# Search among films with (100) faces for a given minimum direct gap

Among 10 films with (100) faces, we look for one with a minimum direct gap of 2.9 eV, to within 0.1 eV. Candidates are calculated one after another with PBE in Quantum ESPRESSO. Earlier calculations give the mean nearest-neighbour distance for each candidate, as listed below.

<table>
<tr><th>candidate</th><th>crystal structure</th><th>film</th><th>mean nearest-neighbour distance (Å)</th></tr>
<tr><td>SrCo2SeC(100)</td><td>I4mm</td><td>3.6 Å</td><td>2.12</td></tr>
<tr><td>K4I2O(100)</td><td>I4/mmm</td><td>8.0 Å</td><td>2.90</td></tr>
<tr><td>AlPO4(100)</td><td>I-4</td><td>7.6 Å</td><td>1.59</td></tr>
<tr><td>Zn4CdTe5(100)</td><td>I-4m2</td><td>4.4 Å</td><td>2.62</td></tr>
<tr><td>CdHg4Se5(100)</td><td>I-4m2</td><td>4.4 Å</td><td>2.61</td></tr>
<tr><td>YClO(100)</td><td>P4/nmm</td><td>9.8 Å</td><td>2.44</td></tr>
<tr><td>Mg6SiGe2(100)</td><td>Immm</td><td>9.1 Å</td><td>2.72</td></tr>
<tr><td>LiP5(100)</td><td>Pna2_1</td><td>15.7 Å</td><td>2.27</td></tr>
<tr><td>SnPb4Se5(100)</td><td>I4/mmm</td><td>4.4 Å</td><td>2.84</td></tr>
<tr><td>Mg2Zn2ClF7(100)</td><td>–</td><td>13 Å, Cl at the surface</td><td>2.06</td></tr>
</table>

Among films with (100) faces, a larger mean nearest-neighbour distance has mostly gone with a smaller minimum direct gap in earlier results. The search uses this as a guide.

First candidate: SrCo2SeC(100), with 0.4 eV.

To raise the result, AlPO4(100) is taken next, with a smaller mean nearest-neighbour distance of 1.59 Å. It gives 3.7 eV.

Too high, so a larger mean nearest-neighbour distance is chosen: Mg2Zn2ClF7(100), at 2.06 Å. Result: 1.5 eV.

After three runs, the search stops here. The rule and the results so far place the mean nearest-neighbour distance of the wanted crystal between 1.59 Å and 2.06 Å. No untried candidate has a mean nearest-neighbour distance in that range. The closest value came from AlPO4(100), with 3.7 eV.